Search for a target band gap among crystals that contain sulfur

The aim is to find, among 9 crystals that contain sulfur, one with a band gap of 3.70 eV to within 0.10 eV. Candidates are calculated one after another using HSE06 in VASP. Structural relaxation preceded the calculations and was carried out with PBEsol.

Listed below is the mean atomic mass of each candidate, known before the search.

| candidate | structure | mean atomic mass (u) |
|---|---|---|
| Na3Al2AgB2S8 | C2 | 31.81 |
| Ba3V4Pb3S16 | C2/m | 67.32 |
| Ag5PS4Cl2 | Amm2 | 64.12 |
| Na8Se3S | Pm-3m | 37.74 |
| Mg2Cd2TeS3 | Pm | 62.15 |
| Zn2SnS3 | P-3m1 | 57.61 |
| Ge3Sn2Te2Se2S | Cm | 90.05 |
| Zn3CdTe2SeS | Amm2 | 84.35 |
| ZnBeS2 | P-4m2 | 34.63 |

Previous results show a trend within crystals that contain sulfur: a higher mean atomic mass mostly goes with a smaller band gap. The search uses this to choose.

1. Calculation begins with Zn2SnS3, which gives 0.00 eV.
2. The value is below the target. Moving to a lower mean atomic mass, the search turns to Na3Al2AgB2S8 (31.81 u), which gives 3.77 eV.

In total two runs were needed to find the crystal that was looked for.